The task: find the share of Zn replaced by Mg that gives Zn5CdO6 (Cm) a density of 4.99 g/cm³, within 0.20 g/cm³. We calculate with PBEsol in VASP 6.6.1. We restrict the search to the settings we can compute, which are 0, 20, 60, 80 and 100 %.

At 20 % the calculation gives 5.46 g/cm³. The value is too high. One run does not show which way to go, so we try 0 %. It gives 5.92 g/cm³.

The step makes things worse. We reverse and try 60 %. This gives 4.55 g/cm³. The search ends without a match. Results for 20 % and 60 % bracket the target of 4.99 g/cm³, but both miss the tolerance. We report 60 % as the closest, at 4.55 g/cm³. Linear interpolation puts the target near 41 %.